From a pool of 14 single layers, one candidate at a time is calculated with WC in SIESTA 5.4.2, with the goal of finding a work function of 4.828 eV to within 0.090 eV.

Previously computed values of the mean nearest-neighbour distance are collected for all candidates in the following table.

| candidate | mean nearest-neighbour distance (Å) |
|---|---|
| CoNiO4 | 1.864 |
| TaVSe2S2 | 2.439 |
| TiTe2 | 2.768 |
| ZrNbWS6 | 2.459 |
| NbWS4 | 2.424 |
| NbBiSe4 | 2.647 |
| TiSe2 | 2.557 |
| ReWSe4 | 2.544 |
| VMoTe4 | 2.700 |
| CrCuO4 | 1.833 |
| ZrTaMoSe6 | 2.603 |
| VMoS4 | 2.362 |
| TaWSe4 | 2.588 |
| TiS2 | 2.415 |

The choice of candidates is guided by the observation, from earlier results for single layers, that a larger mean nearest-neighbour distance tends to coincide with a smaller work function. The search starts with ZrTaMoSe6, yielding 5.143 eV. The result is above the target, so VMoTe4, with a larger mean nearest-neighbour distance of 2.700 Å, is calculated next and gives 4.926 eV. A straight line through the last two results places the target at a mean nearest-neighbour distance of about 2.744 Å. Of the remaining candidates, TiTe2 (2.768 Å) comes closest and gives 4.900 eV. This crystal therefore meets the criterion of 4.828 eV, and the search concludes after three runs.